This section determines the pressure at which the lattice parameter c of HfSn3O8 (Cmmm) reaches 3.526 Å, within 0.001 Å. The answer is obtained from PBEsol calculations in VASP. The available runs are restricted to the settings 0, 1.5, 3 and 4.5 GPa.

Starting at 0 GPa, the calculation returns 3.546 Å. It is known that pressure usually shortens the lattice parameters. With the present value too high, the appropriate next setting is 1.5 GPa, and it gives 3.539 Å. A linear estimate from the last two runs places the target near 4.3 GPa. The closest setting available, 4.5 GPa, yields 3.526 Å. This lies within the tolerance, and the search is complete after three runs.